To find the crystal among 13 crystals of space group P-4m2 whose minimum direct gap is 2.432 eV, within 0.100 eV, the candidates were calculated one by one with VASP at the r2SCAN level. All calculations were done on structures that had previously been relaxed with PBEsol. The table below lists the known mean atomic mass of all the candidates.

```
candidate	mean atomic mass (u)
MgZnO2	30.4
Zn2TeSe	84.3
AlGa3As2N2	51.8
Li12WMoN8	21.6
HfTiO4	48.4
AlGa3Sb2As2	78.7
Cs2Pb2Br3Cl3	102.6
Zn2TeS	72.6
Y3GaN4	49.1
Zr3TiO8	37.5
ZrHf3O8	62.9
LaNbO4	49.3
ZnCdO2	52.4
```

The choice of candidates was guided by earlier results for crystals of space group P-4m2, which show that those with a higher mean atomic mass mostly have a smaller minimum direct gap.

The first calculation was done for Zn2TeSe, and the result is 1.517 eV. The value is below the target, so the search moves to a candidate with a lower mean atomic mass. This is Zn2TeS, whose mean atomic mass is 72.6 u, and it gives 1.463 eV. Contrary to the rule of thumb, the result for Zn2TeS went away from the target, showing that the mean atomic mass is not all that counts, and so the search carries on. Since the result is too low, I chose a crystal with a lower mean atomic mass next, namely ZnCdO2 (52.4 u), and it gives 0.371 eV. This does not fit the rule of thumb, since the result for ZnCdO2 is further from the target, which means that more than the mean atomic mass is involved, and the search continues. Because the last result is too low, MgZnO2 was taken next, as its mean atomic mass of 30.4 u is lower, and the calculation gives 2.496 eV. With a result of 2.496 eV, MgZnO2 meets the target of 2.432 eV, and the search was completed in four runs.